Using PET-OMAD-S in UPET, the biaxial strain in the (001) plane is varied until the in-plane stress of Mg4ZnO5 (I4/m) lies within 0.60 GPa of 5.38 GPa. The available settings were limited to -2, -1, +1 and +2 %.

The first run, at -2 %, gives -7.10 GPa. So far the result is too low, and because more stretching needs more tensile stress, the search moves to +1 %. There the calculation gives 2.90 GPa. A straight line through the last two runs reaches the target at about +1.7 %. The nearest available setting is +2 %, which gives 5.35 GPa. This is within the tolerance, and the search ends after three runs.